The task is to find, among 11 crystals that contain magnesium, a crystal whose minimum direct gap is 6.334 eV within 0.200 eV. I run HSE06 in VASP 6.6.1 for one candidate after another. I took crystal structures that had already been relaxed with r2SCAN. I list the known mean atomic mass for each candidate here.

| candidate | structure | mean atomic mass (u) |
|---|---|---|
| RbMgCl3 | P6_3/mmc | 43 |
| MgCdSe2 | P-4m2 | 74 |
| Mg3SeS2 | Imm2 | 36 |
| MgBi2O6 | Cmmm | 60 |
| MgO2 | Pa-3 | 19 |
| BaMg2P2 | I4/mmm | 50 |
| MgSb2O6 | P-42_1m | 40 |
| Mg2Si | antifluorite | 26 |
| MgZnCd2O4 | Amm2 | 47 |
| Mg4TiSnO8 | F-43m | 28 |
| MgSn2Pb3Se6 | P3m1 | 113 |

To pick candidates, I rely on what earlier results show for crystals that contain magnesium: those with a higher mean atomic mass mostly have a smaller minimum direct gap. The first candidate is MgCdSe2, and its minimum direct gap comes out as 2.476 eV. Too low. The next candidate should have a lower mean atomic mass, so I pick Mg2Si (26 u), which gives 2.574 eV. I need a higher value, so I go to a crystal with a lower mean atomic mass. For MgO2, with 19 u, I get 6.424 eV. So this crystal is the one I wanted, and I stop here.